Using LDA in VASP 6.6.1, we look for the biaxial strain in the (0001) plane that brings the band gap of HfSeS (P3m1) to 0.458 eV, with a tolerance of 0.010 eV. The available settings are limited to 0, +0.5, +1 and +1.5 %.

Our first try is at 0 %, which gives 0.308 eV.

The first run already used a setting at one end of the range, and its result came out too low. That leaves only the settings on one side, so the next run uses +0.5 %, which gives 0.388 eV.

From a straight line through the previous two runs, the estimate is about +0.94 %. The next run is at +1 %, as near to it as we can get, giving 0.465 eV.

The result is close enough to the target, so we are done after three runs.